The goal is a minimum direct gap of 2.13 eV for GaInSeS (single layer), give or take 0.02 eV. The question is what biaxial strain in its plane gets there. We use r2SCAN calculations in GPAW to find out. Runs were possible at a fixed set of settings only. These were -1, -0.5, 0, +0.5 and +1 %.

A first calculation at 0 % gives 2.23 eV. That is too high. One run does not show which way to go, so we try +1 %. It gives 2.05 eV.

A linear estimate from the last two results points to about +0.56 %. We run the closest setting, +0.5 %, and get 2.14 eV. That meets the target of 2.13 eV, so the search is over.